Calculations with PBE+D3(BJ) in the unnamed plane-wave code are used to find the biaxial strain in the (0001) plane at which ReMo3Se3S5 (P3m1) attains a volume per atom of 18.652 Å³, to within 0.050 Å³. Runs can be carried out at -1.6, -0.8, 0, +0.8 and +1.6 %, and at no other setting.

A first calculation at −0.8 % yields 17.947 Å³. Physical reasoning fixes the next step. The present value is too low, and stretching a crystal usually gives it more volume, so the search continues with 0 %, giving 18.176 Å³.

A straight line through the last two runs reaches the target at about +1.66 %. The nearest available setting is +1.6 %, which gives 18.657 Å³. This value lies within the tolerance of the target, so the search stops here.

The table below collects the runs described above in chronological order.

```
strain (%)  volume per atom (Å³)
−0.8                      17.947
0                         18.176
1.6                       18.657
```